Calculations with rev-vdW-DF2 in CP2K serve to find the biaxial strain in the (0001) plane at which the mean nearest-neighbour distance of TaMoSeS3 (P3m1) equals 2.4788 Å within 0.0010 Å. Runs could be performed at 0, +1, +2 and +3 % and at no other settings.

The first run, at 0 %, gives 2.4707 Å.

The value so far is too low. Since stretching a crystal usually moves its atoms apart, the next setting is +2 %, which gives 2.4866 Å.

A straight line through the last two runs reaches the target at about +1.0 %. The nearest available setting, +1 %, gives 2.4784 Å.

The search thus ends after three runs, the target of 2.4788 Å being met within the tolerance.